Among 14 rhenium-doped crystals, one with a substitution energy of 5.853 eV is sought, within 0.200 eV. The substitution energy comes from PBEsol runs in the unnamed code, one candidate after the other.

Below is the distance to the site's neighbours for each candidate, as found in earlier calculations.

```
candidate  crystal structure                      defect  mean distance to neighbours (Å)
Mn3Al10             P6_3/mmc  Re-doped, cell of 26 atoms                           2.6388
Ta3N5                   Cmcm  Re-doped, cell of 48 atoms                           2.0534
Ge                   diamond  Re-doped, cell of 32 atoms                           2.3904
MoN                   P6_3mc  Re-doped, cell of 32 atoms                           2.1515
MoP                  WC type  Re-doped, cell of 36 atoms                           2.4327
PbTiO3                  P4mm  Re-doped, cell of 40 atoms                           2.4350
Mn2Al                 I4/mmm  Re-doped, cell of 27 atoms                           2.4748
Ni                       fcc  Re-doped, cell of 27 atoms                           2.4613
ZrO2                P4_2/nmc  Re-doped, cell of 48 atoms                           1.9927
Ta                       bcc  Re-doped, cell of 32 atoms                           2.7773
CdAs2                 I4_122  Re-doped, cell of 24 atoms                           2.4249
TaInO4                  P2/c  Re-doped, cell of 24 atoms                           1.9659
Si3N4                   P31c  Re-doped, cell of 28 atoms                           1.9481
WN                   WC type  Re-doped, cell of 36 atoms                           2.3160
```

Among rhenium-doped crystals, a larger distance to the site's neighbours has mostly gone with a lower substitution energy in earlier results. The choice follows this trend.

The first candidate is Re-doped CdAs2, with a substitution energy of 3.376 eV.

That is too low, so the next candidate has a smaller distance to the site's neighbours: Re-doped MoN, at 2.1515 Å. It gives 1.430 eV.

Contrary to the guide, Re-doped MoN moves the result away from the target. Other factors besides the distance to the site's neighbours matter here. The search continues. Since the value is too low, Re-doped Si3N4 is tried next for its smaller distance to the site's neighbours of 1.9481 Å. It gives 5.785 eV.

This crystal meets the target of 5.853 eV, and the search ends after three runs.